We want the biaxial strain in the (0001) plane at which MoN (P6_3/mmc) has a strain normal to the plane of −0.527 %. A deviation of up to 0.100 % is acceptable. The calculations use PBE in GPAW 26.7.0. The allowed settings are -2, -1, +1 and +2 %, and no others.

Start with a run at −1 %. This gives 0.516 %. Physics helps here: a crystal that is stretched in a plane usually gets thinner across it. The current value is too high. So we move to +1 %. Its result is −0.503 %. The value matches the target within the tolerance. The search is complete after two runs.